Screening films that contain silicon for a specified work function

The task is to find, among 11 films that contain silicon, a crystal with a work function of 4.56 eV within 0.04 eV. We use LDA in VASP and treat the candidates one by one.

Earlier calculations give the mean nearest-neighbour distance of each candidate, as the following table lists.

| candidate | crystal structure | film | mean nearest-neighbour distance (Å) |
|---|---|---|---|
| NiPtSi2(100) | Pmn2_1 | 3.5 Å | 2.339 |
| CoNiSi4(001) | C2/m | 19.2 Å | 2.274 |
| Ti2Ni2SiGe(100) | Pmn2_1 | 7.3 Å | 2.340 |
| LaMgSi(110) | I4_1md | 4.6 Å | 2.697 |
| MgAl2InSi2(100) | Pmn2_1 | 7.9 Å | 2.614 |
| Ni2PdPtSi2(11-20) | P3m1 | 5.8 Å | 2.311 |
| WSi2(001) | I4/mmm | 3.9 Å | 2.503 |
| ZrPtSi2(100) | Pmn2_1 | 4.1 Å | 2.490 |
| NiPdSiGe(010) | Pmc2_1 | 5.9 Å | 2.327 |
| Ti3Mo2Si5(010) | – | 10 Å, Mo at the surface | 2.601 |
| Co2PdSi6(10-11) | P-3m1 | 9.3 Å | 2.281 |

The choice of the next candidate follows a trend seen in earlier results for films that contain silicon: a larger mean nearest-neighbour distance mostly comes with a smaller work function.

We take CoNiSi4(001) first and obtain a work function of 5.27 eV. Since the result exceeds the target, the next candidate has a larger mean nearest-neighbour distance. We take ZrPtSi2(100) (2.490 Å) and find 4.71 eV. From a linear estimate through the last two points, the target requires a mean nearest-neighbour distance near 2.548 Å. The nearest remaining candidate is WSi2(001), at 2.503 Å, which gives 4.64 eV. Too high a value calls for a larger mean nearest-neighbour distance. With 2.601 Å, Ti3Mo2Si5(010) fits, and its calculation yields 4.57 eV. The result meets the target of 4.56 eV, so this crystal is the one sought.